**Screening crystals of two elements for a target maximum zone-centre phonon frequency without LO shift**

Which of 11 crystals of two elements has a maximum zone-centre phonon frequency without LO shift of 704.2 cm⁻¹, within 20.0 cm⁻¹? To answer this, the maximum zone-centre phonon frequency without LO shift of one candidate after another is calculated with PET-OMat-S in UPET. Previous calculations supply the volume per atom of all candidates, as shown in the table below.

| candidate | structure | volume per atom (Å³) |
|---|---|---|
| CoAu3 | Cu3Au type | 16.541 |
| Cu5Au2 | C2/m | 13.713 |
| VB2 | P6/mmm | 7.862 |
| CuPt | P4/mmm | 13.817 |
| Si7Sn | Amm2 | 22.084 |
| FePd | P3m1 | 13.899 |
| Ti3Mo4 | C2/m | 15.929 |
| Co4N | Pm-3m | 10.287 |
| FeSb | P6/mmm | 18.156 |
| PdSn | NiAs type | 20.720 |
| Cd4Pt3 | C2/m | 20.983 |

Previous work on crystals of two elements indicates that a larger volume per atom usually accompanies a lower maximum zone-centre phonon frequency without LO shift. This relation helps decide which candidate to try next.

For Cu5Au2, the first candidate, the result is 217.9 cm⁻¹. To raise the value toward the target, we move to a smaller volume per atom with VB2, whose volume per atom is 7.862 Å³. Its result is 911.8 cm⁻¹. A straight line through the last two results puts the target at a volume per atom of about 9.612 Å³. Of the crystals left, Co4N comes nearest (10.287 Å³), and it gives 626.3 cm⁻¹. What the results and the search rule suggest is a crystal with a volume per atom from 7.862 Å³ to 10.287 Å³. No candidate that has not yet been tried lies in that interval. The search is therefore closed after three runs without a match, and the closest value reached was that of Co4N, at 626.3 cm⁻¹.